Calculations with PBE in Quantum ESPRESSO 7.5 were used to determine at which biaxial strain in the (001) plane the volume per atom of BaSe (rock salt) came to 37.490 Å³, within 0.070 Å³. The calculations were restricted to the settings -0.75, 0, +0.75 and +1.5 %, and no other values were accessible.

The first value obtained, at 0 %, was 37.023 Å³. The result up to this point had been too low. As stretching a crystal usually gives it more volume, +1.5 % lay on the side that should correct this, and it gave 37.956 Å³. Drawing a straight line through the last two results placed the target near +0.75 %. The closest setting available was +0.75 %, and it gave 37.490 Å³. This met the target within the tolerance, which concluded the search.